Target: a band gap of 1.897 eV, within 0.080 eV. Candidates: 10 crystals of two elements. Method: sX-LDA in VASP, one candidate per run.

For all candidates the mean atomic mass is available in advance:

| candidate | mean atomic mass (u) |
|---|---|
| PtS2 (P6_3mc) | 86 |
| AgAu (CsCl type) | 152 |
| GaS (P6_3/mmc) | 51 |
| SnS2 (P6_3mc) | 61 |
| Hf3Pt (Pm-3n) | 183 |
| AlS (P6_3/mmc) | 30 |
| Y2O3 (P-3m1) | 45 |
| PtS2 (CdI2 type) | 86 |
| InS (P6_3/mmc) | 73 |
| AlAs (NiAs type) | 51 |

Earlier results show that band gaps of crystals of two elements mostly fall as their mean atomic masses rise. The choice of candidates follows this. Starting with AgAu, the result is 0.000 eV. Since the value is below the target, PtS2 (P6_3mc) is chosen next for its lower mean atomic mass of 86 u. It yields 0.993 eV. Too low. Moving to a lower mean atomic mass, the next run is GaS (mean atomic mass 51 u), with a result of 1.876 eV. The crystal therefore matches the target, and no further candidates are needed.